**Which of the crystals that contain aluminium has the estimated Vickers hardness we want**

We look for a crystal with an estimated Vickers hardness of 4.6 GPa, within 0.3 GPa, among 16 crystals that contain aluminium, calculating one candidate after another with PET-OMat-S in UPET. Here are the candidates alongside their formation energy, as found in earlier calculations.

```
candidate             formation energy (eV/atom)
Al2In3Sb3As2 (Imm2)                       -0.171
AlB2Sb2P (I-4m2)                           0.280
AlGaIn3Sb5 (R3m)                          -0.106
AlIn4Sb5 (Cm)                             -0.114
Al4SbAs2P (R3m)                           -0.390
Al2Ga6In4Sb9As3 (Cm)                      -0.164
Al5As2P3 (R3m)                            -0.562
Al2Ga3As4P (R3m)                          -0.405
AlGa5As4P2 (P1)                           -0.384
AlBP2 (R3m)                               -0.231
Al3Sb2As (I-4m2)                          -0.233
Al3PN2 (Cmc2_1)                           -1.049
Al2B2AsP3 (Amm2)                          -0.201
Al5Ga2InAs2N6 (Imm2)                      -0.599
Al3P2N (P3m1)                             -0.607
AlGa3Sb3P (R3m)                           -0.180
```

The choice is guided by what earlier results show for crystals that contain aluminium: those with a higher formation energy mostly have a lower estimated Vickers hardness. First up is Al5Ga2InAs2N6: its estimated Vickers hardness comes out at 9.0 GPa. That is too high, so the next candidate should have a higher formation energy: AlGa3Sb3P, with -0.180 eV/atom. It gives 4.7 GPa. That settles it: this is the crystal that meets the target of 4.6 GPa.